Going through crystals of space group Pmmn to hit a chosen mean nearest-neighbour distance

Here we have 9 crystals of space group Pmmn, and we want the one whose mean nearest-neighbour distance is 2.58 Å, within 0.02 Å. We'll compute mean nearest-neighbour distance candidate by candidate with PET-OMAD-S in UPET. We already have the mean atomic mass for every candidate, listed below.

| candidate | mean atomic mass (u) |
|---|---|
| ZrHfSi2 | 81.47 |
| HfTaSi2 | 103.90 |
| MgZnO2 | 30.42 |
| MgHgO2 | 64.22 |
| MgScTaAs | 81.28 |
| MgCdO2 | 42.18 |
| Hf2CN | 95.75 |
| CuIr | 127.88 |
| InSb | 118.29 |

Here's a helpful pattern: among crystals of space group Pmmn, the mean atomic mass and the mean nearest-neighbour distance tend to rise together. A higher mean atomic mass mostly means a larger mean nearest-neighbour distance. The first candidate is Hf2CN, which gives 2.26 Å. Since the result is below the target, we pick CuIr with its higher mean atomic mass of 127.88 u. That gives 2.58 Å. So this is the crystal we were looking for.